Picking a crystal with a set band gap from crystals of space group Cm

Calculations with PBEsol, run in GPAW, are made one candidate at a time to find which of 13 crystals of space group Cm reaches a band gap of 0.67 eV, within 0.07 eV. All geometries had been relaxed with r2SCAN prior to the calculations reported here.

The table below lists the mean atomic mass of each candidate, which is already known.

```
candidate     mean atomic mass (u)
Al5As4P                      46.56
GaIn2SbAs2                   95.16
Mg5Zn3Se4S4                  47.61
Mg5PbTe2Se4                  74.98
ZrTiSnPb3O9                  68.23
Cd4TeSeS2                    90.04
Al3Sb2P                      59.24
TiWO4                        49.28
MgAu2SiSe3S                  89.41
PbSb2S3O3                    66.10
Ga3In3Sb5As                 103.11
SiGe2Pb                      95.14
Mg2Ge2Te3Se3                 81.36
```

Among crystals of space group Cm, a higher mean atomic mass mostly goes with a smaller band gap, according to earlier results. The search uses this to choose the next candidate.

1. For Al5As4P, the first candidate, the calculated band gap is 1.35 eV.
2. Since the value is too high, we turn to Al3Sb2P, with a higher mean atomic mass of 59.24 u. The result is 0.68 eV.

This crystal is the one that was looked for, and the search ends here.